The question was which of 15 crystals of four elements had an effective electron mass of 0.66 mₑ, within 0.05 mₑ. I calculated the effective electron mass for one candidate at a time with rSCAN in VASP. All structures had been relaxed with r2SCAN first, and the calculations here were done on those.

Earlier calculations had given the minimum direct gap for every candidate, listed below.

| candidate | structure | minimum direct gap (eV) |
|---|---|---|
| Al2GaSb2As | Imm2 | 0.894 |
| CaCdSn6S8 | P-42m | 0.397 |
| Mg3Zn2Cd3Te8 | Pm | 1.597 |
| Li6AsPO8 | P23 | 5.347 |
| K2TaSbO6 | P4/mmm | 2.035 |
| SrCaZr2O6 | Fm-3m | 3.858 |
| SrCaHf2O6 | Fm-3m | 4.273 |
| SrZrAl2O6 | P4/mmm | 2.715 |
| Ga2In2AsP3 | R3m | 0.617 |
| AlGaInAs3 | P3m1 | 0.591 |
| LaTaPb2O6 | Fm-3m | 2.064 |
| ZnCd5SeS5 | P31m | 1.540 |
| HfSi2PbO8 | P3 | 2.323 |
| Y3Sc2AlN6 | Cm | 0.938 |
| LaLuAl2O6 | R32 | 5.424 |

In earlier results for crystals of four elements, the effective electron mass was mostly larger when the minimum direct gap was larger, which I used to pick the next candidate.

The search began with ZnCd5SeS5, for which I got 0.15 mₑ. The result fell short, so the next pick was SrCaZr2O6, which has a larger minimum direct gap (3.858 eV). That gave 0.52 mₑ. A straight line through the last two results put the target at a minimum direct gap of about 4.735 eV. Of the crystals left, SrCaHf2O6 came nearest (4.273 eV), and it gave 0.51 mₑ. The step to SrCaHf2O6 led away from the target, against expectation, so the minimum direct gap did not tell the whole story. The search continued. Since the value was too low, I went for Li6AsPO8, with a larger minimum direct gap of 5.347 eV. It came out at 0.67 mₑ. That was it: Li6AsPO8 came out at 0.67 mₑ, meeting the target of 0.66 mₑ. The search took four runs.